## Search among crystals of 5 elements for a target mean nearest-neighbour distance

We searched 12 crystals of 5 elements for one with a mean nearest-neighbour distance of 1.9691 Å (within 0.0300 Å). Candidates were calculated one after another with LDA in VASP 6.6.1. The candidates and their already known mean atomic masses were as follows.

| candidate | structure | mean atomic mass (u) |
|---|---|---|
| Cd6Hg2Te6SeS | R3m | 122 |
| Al2Ga2In4Sb5As3 | Pm | 93 |
| LaLuScAlO6 | R3 | 48 |
| Zr2HfTaNb4W4 | Pmm2 | 137 |
| BaSrCuBrO2 | R3m | 67 |
| TiTaNbVO8 | Cm | 42 |
| ZrHfCo2Ni2Si4 | C2/m | 62 |
| BaSrHfSnO6 | P4mm | 62 |
| ZrHfCo4SiGe3 | Amm2 | 75 |
| Tl2SnBiAsS6 | P3 | 91 |
| SrLi2TaNbO7 | P4/mmm | 41 |
| Al4B4AsP3N4 | P-6m2 | 23 |

We used a trend from earlier results for crystals of 5 elements: those with a higher mean atomic mass mostly have a larger mean nearest-neighbour distance.

1. We started with TiTaNbVO8, which gave 1.8830 Å.
2. Since the result was too low, we chose LaLuScAlO6, with a higher mean atomic mass (48 u). Its result was 1.9887 Å.

This was the crystal we were looking for, so the search ended after two runs.